**Finding a wanted maximum zone-centre phonon frequency without LO shift among crystals of three elements**

This section looks for a maximum zone-centre phonon frequency without LO shift of 134 cm⁻¹ among 9 crystals of three elements, with a tolerance of 10 cm⁻¹. Calculations use PET-MAD-S 1.6 in UPET 0.3.1 and are done one by one.

The following table gives the bulk modulus of every candidate. The values come from earlier calculations.

```
candidate	structure	bulk modulus (GPa)
TiAl2Rh	P-6m2	125
HfTa3C2	C2/m	216
ZnPbP2	P-4m2	64
W3MoSi8	P2/m	201
SrHgBr3	R3c	26
Si5PbN8	Pm	170
VSbC2	P6_3mc	152
TiNbN2	Pmm2	258
Al4As3P	P-4m2	70
```

Among crystals of three elements, earlier results link a higher bulk modulus to a higher maximum zone-centre phonon frequency without LO shift in most cases. We use this to choose. A first calculation on W3MoSi8 gives 442 cm⁻¹. The result exceeds the target. We move to TiAl2Rh, with a lower bulk modulus of 125 GPa, and get 350 cm⁻¹. To bring the value down, a crystal with a lower bulk modulus is chosen. This is ZnPbP2 (64 GPa), which gives 302 cm⁻¹. This is too high. A crystal with a lower bulk modulus is next: SrHgBr3, with 26 GPa. It gives 140 cm⁻¹. That is within the tolerance, so this crystal is the one sought. The search took four runs.